For 15 crystals of space group P1, the question is which one has a minimum direct gap of 3.44 eV, give or take 0.10 eV. The minimum direct gap of each candidate is calculated in turn with PBEsol in VASP. Each candidate's volume per atom comes from earlier calculations and is shown in the following table.

| candidate | volume per atom (Å³) |
|---|---|
| Mg3ZnSi2Ge2N8 | 11.09 |
| Ga2TeSe2 | 26.55 |
| HfTi7O16 | 10.93 |
| TiGe2S2O4 | 17.64 |
| Li4SiGeS6 | 19.53 |
| GeSnSeS3 | 26.31 |
| Ge3Se4O2 | 22.51 |
| Al3In5N8 | 13.38 |
| La2YScBe4O10 | 10.65 |
| CdSiGeSnO7 | 12.52 |
| ZrSi3Sn2O12 | 14.81 |
| Si4GeSnN8 | 10.72 |
| Si2Bi3PO14 | 12.86 |
| Mg3ZnSi4P8 | 20.32 |
| Ag4SiGeS6 | 20.95 |

Among crystals of space group P1, a larger volume per atom has mostly gone with a smaller minimum direct gap in earlier results, and the search uses this as a guide.

1. A first calculation for Ga2TeSe2 yields a minimum direct gap of 1.07 eV.
2. Since the value is below the target, a candidate with a smaller volume per atom is chosen: ZrSi3Sn2O12, at 14.81 Å³. Its result is 2.41 eV.
3. That is too low, so a crystal with a smaller volume per atom comes next: Si4GeSnN8, with 10.72 Å³. It gives 2.92 eV.
4. The result falls short of the target. Moving to a smaller volume per atom, the next candidate is La2YScBe4O10 (10.65 Å³), which gives 4.25 eV.

The search closes here with no crystal found, after four runs. Expected range for volume per atom, from the results and the search rule: 10.65 Å³ to 10.72 Å³. No candidate that is still untried lies within it. Closest result: 2.92 eV, for Si4GeSnN8.